I looked for a crystal among 11 crystals that contain barium with a Young's modulus of 201.18 GPa, give or take 8.00 GPa. Each candidate was calculated in turn with MACE-MPA-0 in MACE.

The mean nearest-neighbour distance of each candidate is already known from earlier calculations, and I list it in the table below.

```
candidate,structure,mean nearest-neighbour distance (Å)
Ba2CdHgO4,Pmn2_1,2.37
Ba10Al10InSn,Pmm2,3.19
BaSiO3,cubic perovskite,2.08
BaZr2PbO6,P4/mmm,2.29
BaTaO3,cubic perovskite,2.24
Ba2SrBiP,P4/mmm,3.22
Ba2RuSnO6,C2/m,2.21
Ba2CaHf3O9,P4/mmm,2.24
BaHf2PbO6,Pmm2,2.20
BaPb5,P6/mmm,3.34
KBaZrNbO6,F-43m,2.22
```

In earlier results for crystals that contain barium, the Young's modulus is mostly lower when the mean nearest-neighbour distance is larger. This trend guides the choice.

The search starts at BaTaO3, whose Young's modulus is 188.38 GPa.

That is too low, so next is a crystal with a smaller mean nearest-neighbour distance: BaHf2PbO6, with 2.20 Å. It gives 202.38 GPa.

This is the crystal I was looking for, so the search ends here.